# Search over biaxial strain in the (001) plane for the minimum direct gap of KNbO3 (cubic perovskite)

The question was at which biaxial strain in the (001) plane the minimum direct gap of KNbO3 (cubic perovskite) reached 2.097 eV, within 0.007 eV. It was answered with PBE calculations in Quantum ESPRESSO. Runs were available for 0, +1, +2 and +3 %, and only for these.

The first run, at 0 %, gave 2.190 eV.

The first run used a setting at one end of the range and gave a value that was too high. The search therefore moved to the only side left and tried +1 %, which gave 2.146 eV.

The straight line through the last two points crossed the target at about +2.1 %. At +2 %, the nearest setting, the result was 2.098 eV.

The result lay within the tolerance of the target, so no further runs were made.